**A prescribed volume per atom for Si8GeSn6C (Cm) and the strain along [001] under uniaxial stress required to reach it**

The strain along [001] under uniaxial stress at which the volume per atom of Si8GeSn6C (Cm) attains 24.558 Å³, to within 0.010 Å³, is to be determined. For this purpose, calculations are carried out with PBE using GPAW. The settings open to calculation are restricted to 0, +0.8, +1.6 and +2.4 %.

At 0 %, the first run yields 24.365 Å³. Because the current result is too low and stretching a crystal usually gives it more volume, the search proceeds to +1.6 %. The value found there is 24.488 Å³. A linear estimate from the last two runs places the target at about +2.51 %. The run is therefore made at +2.4 %, the nearest available setting, and yields 24.561 Å³. The deviation from the target of 24.558 Å³ is within the tolerance, so the search stops here, after three runs in all.